At which volume per atom does the pressure of Pd (fcc) reach -0.5 GPa, within 2.0 GPa? Calculations with BLYP in VASP are used to answer this question. Within this study, a crystal can be computed at 14.417, 14.75, 16.382, 17.039 and 17.694 Å³ only.

The first run, at 17.694 Å³, gives -8.1 GPa.
It is well established that a smaller volume means a higher pressure. As the current result was too low, the setting 16.382 Å³ was the sensible next choice, and it returned 0.3 GPa.
The result falls within the tolerance, which concludes the search.
If the value is interpolated between runs, -0.5 GPa itself corresponds to roughly 16.507 Å³.